The question is which thickness of a film with (11-20) faces brings the mean nearest-neighbour distance of ZnSiN2 (P3m1) to 1.761 Å, within 0.001 Å. It is answered by PET-MAD-S 1.6 calculations carried out with UPET. Runs are available at 4.6, 7.7, 10.7 and 13.8 Å and at no intermediate or further settings.

The first run, at 10.7 Å, gives 1.758 Å. The first value is under the target. To find which way to go, 4.6 Å is tried next, which gives 1.745 Å.

The wrong direction was chosen in the last step, so the next setting is 13.8 Å. It gives 1.761 Å. This is within the tolerance, so the search ends after three runs.